# Minimum optical phonon frequency of ZrNCl (single layer) as a function of biaxial strain in its plane

This search looks for the biaxial strain in its plane at which the minimum optical phonon frequency of ZrNCl (single layer) comes to 63.53 cm⁻¹, to within 0.50 cm⁻¹. WC calculations, run in SIESTA. We can compute at -2.4, -1.2, 0, +1.2 and +2.4 %, and at no setting in between.

First run at 0 % gives 66.36 cm⁻¹. Result too high, direction unknown. At +1.2 %: 68.09 cm⁻¹. A straight line through the last two runs reaches the target near -2.0 %. Nearest available setting -2.4 % gives 61.18 cm⁻¹. The last two runs put the target at about -1.2 % on a straight line. The closest setting, -1.2 %, gives 63.38 cm⁻¹. That meets the target of 63.53 cm⁻¹ within tolerance. Search closed after four runs.